### Search among crystals that contain fluorine for a set cohesive energy

The task is to find a cohesive energy of 4.2 eV/atom, within 0.2 eV/atom, among 11 crystals that contain fluorine. Candidates are calculated one at a time using LDA in the unnamed plane-wave code. For every candidate, the mean atomic mass is known beforehand and given below.

```json
[
  {"candidate": "RbCdF3", "structure": "cubic perovskite", "mean atomic mass (u)": 51.0},
  {"candidate": "SiF4", "structure": "I-43m", "mean atomic mass (u)": 20.8},
  {"candidate": "BaScO2F", "structure": "P4/mmm", "mean atomic mass (u)": 46.7},
  {"candidate": "TiOF2", "structure": "P4_2/mmc", "mean atomic mass (u)": 25.5},
  {"candidate": "Hg3S2F2", "structure": "I2_13", "mean atomic mass (u)": 100.6},
  {"candidate": "HgF", "structure": "I4/mmm", "mean atomic mass (u)": 109.8},
  {"candidate": "ScOF", "structure": "P2_1/c", "mean atomic mass (u)": 26.7},
  {"candidate": "BaF2", "structure": "Pnma", "mean atomic mass (u)": 58.4},
  {"candidate": "SrF2", "structure": "fluorite", "mean atomic mass (u)": 41.9},
  {"candidate": "HgF2", "structure": "fluorite", "mean atomic mass (u)": 79.5},
  {"candidate": "CsCdF3", "structure": "cubic perovskite", "mean atomic mass (u)": 60.5}
]
```

Among crystals that contain fluorine, a higher mean atomic mass has mostly gone with a lower cohesive energy in earlier results, and the search uses this as a guide. Starting with HgF, we obtain 2.6 eV/atom. Too low. The next choice is HgF2, whose mean atomic mass of 79.5 u is lower, and its result is 3.0 eV/atom. The value is short of the target, so we pick CsCdF3, whose mean atomic mass is lower at 60.5 u. The calculation gives 4.1 eV/atom. With this, the crystal that was looked for is found.